# Finding the share of Hf replaced by Zr that gives HfSe2 (CdI2 type) a specified mean nearest-neighbour distance

This problem asks for the share of Hf replaced by Zr that brings the mean nearest-neighbour distance of HfSe2 (CdI2 type) to 2.6475 Å, within 0.0010 Å. Each run is an LDA calculation in SIESTA 5.4.2. Only the settings 0, 25, 50, 75 and 100 % are available for the runs.

The initial calculation at 25 % yields 2.6376 Å. The value is too low, and with only one run the direction is undetermined. The second run, at 75 %, gives 2.6471 Å. The target is thus met within the tolerance, and the search concludes after two runs.